At which share of Mg replaced by Ca does the lattice parameter c of MgCl2 (CdI2 type) reach 5.8369 Å, within 0.0060 Å? I answer this question with PBE+D3(BJ) calculations in the unnamed code. The settings at which I am able to carry out runs are 0, 25, 50, 75 and 100 %.

I start with a run at 0 % and obtain 5.8570 Å.

My first run used a setting at the end of the range, and its value came out too high. Only settings on one side remain, so I try 25 % next, which gives 5.8332 Å.

This is within the tolerance, so the search ends here.

To hit 5.8369 Å exactly, interpolation between the runs points to about 21.1 %.